### TiMo (Cmmm): finding the biaxial strain in the (001) plane that gives a chosen Fermi velocity

We want to find the biaxial strain in the (001) plane at which TiMo (Cmmm) has a Fermi velocity of 4.41 ×10⁵ m/s, allowing a tolerance of 0.01 ×10⁵ m/s. The calculations use revPBE in GPAW. These calculations start from structures that had previously been relaxed with PBE. Only the settings -1, -0.5, 0, +0.5 and +1 % were available for the runs.

Starting at −0.5 %, we obtain 4.31 ×10⁵ m/s.

Because the value lies below the target and the direction is not yet known, we add a run at −1 %. It yields 4.25 ×10⁵ m/s.

A straight line through the last two runs reaches the target at about +0.33 %. The nearest available setting is +0.5 %, which gives 4.41 ×10⁵ m/s.

The search is therefore complete after three runs.